### Finding a chosen band gap among crystals that contain sulfur

The target is a band gap of 1.05 eV, within 0.09 eV. There are 10 crystals that contain sulfur to choose from. Candidates are calculated one by one, using PBE+D4 in VASP. A separate method was used for the structures. They were relaxed with PBE first. Each candidate comes with a known mean atomic mass. The values are listed here.

```
candidate  structure  mean atomic mass (u)
Mg5TeSe3S       Imm2                    52
Be2SeS         P-4m2                    32
Zn2CdSeS2       Imm2                    64
Na3AsS4      P-42_1c                    34
ZnS           P6_3mc                    49
GaTlTeS           Pm                   108
ZnCuSeS         P3m1                    60
Zn3TeSeS        P3m1                    72
Be4Se3S        P-43m                    38
MgCdSeS         P3m1                    62
```

For crystals that contain sulfur, earlier results link two properties. When the mean atomic mass is higher, the band gap is mostly smaller. The search follows this trend.

GaTlTeS is calculated first. The result is 0.31 eV.

The value falls short. So the search moves to a lower mean atomic mass. Next is Zn3TeSeS, with 72 u. It yields 0.33 eV.

That is too low. So the next crystal should have a lower mean atomic mass. The choice is Mg5TeSe3S, with a mean atomic mass of 52 u. It gives 1.76 eV.

A straight line through the last two results puts the target at a mean atomic mass of about 62 u. Among the crystals left, MgCdSeS comes nearest, at 62 u. It gives 1.20 eV.

Use a straight line through the two latest results. It suggests a mean atomic mass of about 65 u. The nearest candidate left is Zn2CdSeS2, at 64 u. It gives 1.15 eV.

The search ends here without a match. The results so far and the guiding rule place the wanted mean atomic mass between 64 u and 72 u. No untried candidate falls in that range. The closest result came from Zn2CdSeS2, with 1.15 eV.